Screening point defects in crystals that contain silicon for a target maximum gap near the Fermi level

Calculations with PBE in the unnamed plane-wave code were run on one candidate at a time to find which of 13 point defects in crystals that contain silicon had a maximum gap near the Fermi level of 1.674 eV, within 0.100 eV. For each candidate, distance to the site's neighbours was available from earlier calculations and is shown here.

| candidate | crystal structure | defect | mean distance to neighbours (Å) |
|---|---|---|---|
| GaCuSiO4 | Cc | Pb-doped, cell of 42 atoms | 2.392 |
| ZnSiN2 | Pna2_1 | Ge-doped, cell of 32 atoms | 1.864 |
| Si4GeC5 | R3m | B-doped, cell of 40 atoms | 1.782 |
| SiGeO4 | Cmmm | Cl-doped, cell of 24 atoms | 2.222 |
| Zn2SiGeAs4 | I-4 | Al-doped, cell of 32 atoms | 2.461 |
| Si3GeO8 | Cmmm | Al-doped, cell of 48 atoms | 1.887 |
| SnSiO4 | Cmmm | 12.5% Ga | 2.008 |
| Zn2SiSnO6 | R3 | In-doped, cell of 40 atoms | 2.132 |
| Si3Se2O4 | C2 | Ge-doped, cell of 27 atoms | 1.810 |
| ZnAl6SiN8 | Pm | O-doped, cell of 32 atoms | 2.004 |
| Si7Ge8Sn | Cm | As-doped, cell of 32 atoms | 2.465 |
| SiSn | R3m | Ge-doped, cell of 30 atoms | 2.672 |
| VCoSi | half-Heusler | Fe-doped, cell of 48 atoms | 2.338 |

In earlier results for point defects in crystals that contain silicon, a smaller maximum gap near the Fermi level was mostly found where the distance to the site's neighbours was larger. This trend guided the search.

The search began with Al-doped Zn2SiGeAs4, whose maximum gap near the Fermi level came out as 0.432 eV.

Since the last result fell short of the target, In-doped Zn2SiSnO6 was tried next, as its distance to the site's neighbours of 2.132 Å was smaller. It gave 1.828 eV.

A straight line through the last two results put the target at a distance to the site's neighbours of about 2.168 Å. Of the remaining candidates, Cl-doped SiGeO4 came nearest, with 2.222 Å, and it gave 1.772 eV.

This crystal was within the tolerance of the target, and the search ended after three runs.